At what pressure does the lattice parameter c of Ti2MoN3 (P-3m1) reach 7.4788 Å, within 0.0020 Å? We answer this with calculations using PBEsol in VASP. Only the following settings are available for runs: 0, 1.5, 3 and 4.5 GPa.

The run at 0 GPa comes first and gives 7.5009 Å.

Here pressure usually shortens the lattice parameters. With the value so far too high, that places the next run at 3 GPa, and the result there is 7.4797 Å.

The value falls within the tolerance, so no further runs are needed. In all, the search took two runs.